## Share of V replaced by Mo and the lattice parameter c of V2C (CdI2 type)

We seek the share of V replaced by Mo at which V2C (CdI2 type) has a lattice parameter c of 4.619 Å, within 0.007 Å. The answer comes from r2SCAN calculations in the unnamed code. Only the settings 0, 25, 50, 87.5 and 100 % are available for runs.

At 0 %, the first run yields 4.501 Å. The search started from an extreme setting. That run gave a value that was too low. All remaining settings therefore lie on one side. The next choice was 25 %, which gave 4.530 Å. The step helped but was too small. Going on to 50 % gives 4.560 Å. The last two runs suggest, on a straight line, about 99 %. So the next run is at 100 %, the nearest setting. It gives 4.642 Å. Drawing a straight line through the last two results gives about 86 %. The run at 87.5 %, the nearest setting, yields 4.615 Å. The result lies within the tolerance. No further runs are needed.